For SiC (P3m1), the aim is a mean nearest-neighbour distance of 1.856 Å, within 0.002 Å. The question is what biaxial strain in the (0001) plane gets there, and MEAM calculations in LAMMPS answer it. The search is confined to -3.6, -2.4, -1.2 and 0 %, as these are the only settings at which runs can be made.

Starting at 0 %, the calculation gives 1.886 Å. It is well established that stretching a crystal usually moves its atoms apart. Given that the current value is too high, −1.2 % is the natural next choice, and it yields 1.871 Å. Going by a straight line through the last two runs, the target should be near −2.4 %. The nearest setting, −2.4 %, produces 1.857 Å. Done: −2.4 % gives 1.857 Å, which meets the target after three runs.